Among 12 crystals of space group P4/nmm that contain hydrogen, one is sought whose density lies within 0.2 g/cm³ of 5.9 g/cm³. The density is obtained candidate by candidate from PBE calculations in the unnamed code.

Each candidate's mean atomic mass, known beforehand, is given in the table below.

| candidate | mean atomic mass (u) |
|---|---|
| KNaHCl | 24.64 |
| BaHCl | 57.93 |
| InH | 57.91 |
| Rb2H | 57.31 |
| RuH2Cl | 34.63 |
| HF | 10.00 |
| NaH | 12.00 |
| TiH5 | 8.82 |
| Be2H | 6.34 |
| BaHF | 52.45 |
| TaH | 90.98 |
| CsH2 | 44.98 |

Within crystals of space group P4/nmm that contain hydrogen, earlier work shows that a higher density is mostly found together with a higher mean atomic mass, and candidates are chosen accordingly.

The first candidate is NaH, with a density of 1.4 g/cm³. The value lies below the target, so CsH2, whose mean atomic mass of 44.98 u is higher, is calculated next, giving 3.6 g/cm³. With the result below the target, BaHCl follows, having a mean atomic mass of 57.93 u, which is higher. Its result is 4.1 g/cm³. The result falls short of the target. The next candidate is therefore TaH, whose mean atomic mass is higher at 90.98 u, and it yields 14.6 g/cm³. The search ended without a match. On the results so far and the rule that guided the search, the wanted crystal should have a mean atomic mass between 57.93 u and 90.98 u, but none of the untried candidates falls within that range. The closest result was that of BaHCl, at 4.1 g/cm³.